Which of 14 crystals of three elements has a maximum zone-centre phonon frequency without LO shift of 307 cm⁻¹ within 20 cm⁻¹? Maximum zone-centre phonon frequency without LO shift is calculated one candidate at a time with MACE-MPA-0 in MACE 0.3.16.

From previous calculations, the candidates have the following volumes per atom:

| candidate | structure | volume per atom (Å³) |
|---|---|---|
| W3MoO12 | P4 | 14.376 |
| Si6Ge5Sn | P3m1 | 22.703 |
| Hf2FePt3 | R-3m | 16.693 |
| CrBe2Co | Heusler | 9.455 |
| TaVO4 | Pmn2_1 | 11.587 |
| MgNb2O6 | P4_2/mnm | 11.907 |
| HfMo2N3 | P-6m2 | 10.725 |
| Li2AlPd | F-43m | 14.146 |
| Y4P2O3 | P-6m2 | 18.531 |
| Ge2SnN4 | P2_1/m | 14.079 |
| Al3InS6 | Cm | 20.584 |
| YNbC2 | R-3m | 13.364 |
| Zn3Ni3Pb2 | Pmm2 | 17.277 |
| CdSn3O4 | P4/mmm | 16.696 |

The search is guided by earlier results for crystals of three elements: where the volume per atom is larger, the maximum zone-centre phonon frequency without LO shift is mostly lower. For YNbC2, the first candidate, maximum zone-centre phonon frequency without LO shift is 552 cm⁻¹. The result is too high, which points to a larger volume per atom. The next candidate is therefore Zn3Ni3Pb2, with a volume per atom of 17.277 Å³, and it gives 206 cm⁻¹. A straight line through the last two results puts the target at a volume per atom of about 16.135 Å³. Nearest among those left is Hf2FePt3 (16.693 Å³), giving 309 cm⁻¹. Close enough to 307 cm⁻¹, so this is the crystal sought.